### Dependence of the mean nearest-neighbour distance of MoSeS (P6_3mc) on biaxial strain in the (0001) plane

The question addressed here is at which biaxial strain in the (0001) plane the mean nearest-neighbour distance of MoSeS (P6_3mc) comes to 2.459 Å within 0.001 Å. Calculations with PET-MAD-S 1.6+D3(BJ) in UPET provide the answer. Calculations are available only at the settings 0, +0.75, +1.5 and +2.25 %.

A first calculation at +2.25 % yields 2.465 Å.
It is known that stretching a crystal usually moves its atoms apart. As the result so far is too high, the search moves to +1.5 %, where the value is 2.459 Å.
This satisfies the tolerance, which concludes the search.